We looked for the biaxial strain in the (0001) plane at which NbCrSiC (R3m) has a volume per atom of 12.44 Å³, to within 0.02 Å³, using PET-OMat-S in UPET 0.3.1. Only the settings -2.4, -1.6, -0.8 and 0 % were available for the runs.

The first run, at 0 %, gave 12.66 Å³. Because stretching a crystal usually gives it more volume and the last result was too high, the next setting followed directly: −1.6 %. Its run gave 12.47 Å³. The change was in the right direction and not large enough, so the next run went further, to −2.4 %, giving 12.38 Å³. Results for −2.4 % and −1.6 %, two neighbouring settings, enclosed the target of 12.44 Å³. Both lay outside the tolerance, so the search stopped without a match. Of the two, −1.6 % was closer with 12.47 Å³, and a linear estimate put the target at about −1.87 %.